The task is to find which of 10 crystals of space group Amm2 has an electronic permittivity of 4.568, to within 0.100. The electronic permittivity is calculated for one candidate at a time with PBE in VASP. For each candidate, the band gap from previous calculations is tabulated below.

```
candidate  band gap (eV)
Li2TaNbO6          3.378
Ba2HfTiO6          2.868
NbInPb2O6          2.683
CaTi2PbO6          2.269
NaLiCl2O8          5.357
GeSiO3             2.781
SiPN3              1.292
Ag5PS4Cl2          1.326
KLaTi2O6           2.096
Sr2ZrHfO6          3.560
```

Earlier results for crystals of space group Amm2 show that those with a larger band gap mostly have a lower electronic permittivity. This guides the choice of candidates.

The first candidate is NbInPb2O6, with an electronic permittivity of 5.625. Since the value is too high, the search moves to a larger band gap and takes Sr2ZrHfO6 (3.560 eV), which yields 4.442. The last two results, joined by a straight line, point to a band gap of about 3.467 eV. Li2TaNbO6, with 3.378 eV, is the closest remaining candidate and gives 3.299. Li2TaNbO6 went the wrong way, against the expected trend. Evidently the band gap does not decide the matter alone. Next comes GeSiO3, chosen for its smaller band gap of 2.781 eV because the last result was too low, and it yields 4.563. The result lies within tolerance of the target of 4.568, so the search closes with this crystal.